Bulk modulus as a selection criterion for crystals that contain niobium

From a set of 10 crystals that contain niobium, a crystal with a bulk modulus of 133 GPa, allowing a deviation of 6 GPa, is to be found. Each candidate is calculated individually in UPET at the PET-OMAD-S level.

Earlier calculations provide the formation energy for each candidate. These values are collected below.

| candidate | structure | formation energy (eV/atom) |
|---|---|---|
| Nb4VC5 | R-3m | -0.5835 |
| NbZn2BiN4 | Pm | -0.1244 |
| Nb2WMoSi8 | Cmm2 | -0.5402 |
| Ta2NbN3 | P-6 | -1.3117 |
| TiNbWSi6 | P2 | -0.5806 |
| TiNbRu2 | Heusler | -0.4574 |
| Hf2TiNb2N5 | I4mm | -1.6445 |
| TiNbAl6 | C2/m | -0.4130 |
| ZrTa3Nb4N8 | P3m1 | -1.3921 |
| ScNbC2 | R-3m | -0.6816 |

The choice of candidates is guided by earlier results for crystals that contain niobium, in which a higher formation energy mostly goes with a lower bulk modulus.

As the first candidate, ZrTa3Nb4N8 is calculated, and its bulk modulus comes out as 292 GPa. A higher formation energy is sought in the next candidate because the last result lies above the target. This leads to NbZn2BiN4, with -0.1244 eV/atom, which gives 131 GPa. The target is thereby met within the tolerance, and this crystal is taken as the one looked for.